We looked for a crystal with an effective electron mass of 0.06 mₑ, give or take 0.01 mₑ, among 14 crystals that contain silicon. Candidates were calculated one by one with PBEsol+U in VASP 6.6.1.

Here is the band gap for each candidate, taken from earlier calculations.

\begin{tabular}{lr}
\hline
candidate & band gap (eV) \\
\hline
ZnSiO3 (Imm2) & 3.3 \\
ZnSiAs2 (I-42d) & 1.1 \\
Mg2SiGeP4 (I-4) & 1.3 \\
MgZnSiGeP4 (I-4) & 1.2 \\
HfSi2SnO8 (Immm) & 2.5 \\
SiGeO4 (F-43m) & 4.0 \\
SnSiO4 (F-43m) & 3.0 \\
Si3GeO8 (P2/m) & 3.7 \\
ZnSiN2 (P3m1) & 1.1 \\
ZrHfSi2O8 (Immm) & 1.6 \\
Zn2SiGeP4 (I-4) & 1.0 \\
SiCO4 (F-43m) & 5.8 \\
HfTiSi2O8 (Immm) & 1.6 \\
ZnSiSbAs (I2\_12\_12\_1) & 0.4 \\
\hline
\end{tabular}

Earlier results for crystals that contain silicon show that those with a larger band gap mostly have a larger effective electron mass. This helps decide which candidate to try next.

We start with SiGeO4, which gives 0.48 mₑ. The result is above the target, so the next candidate should have a smaller band gap. ZnSiSbAs, with 0.4 eV, comes out at 0.06 mₑ. This is the crystal the search was after, found after two runs.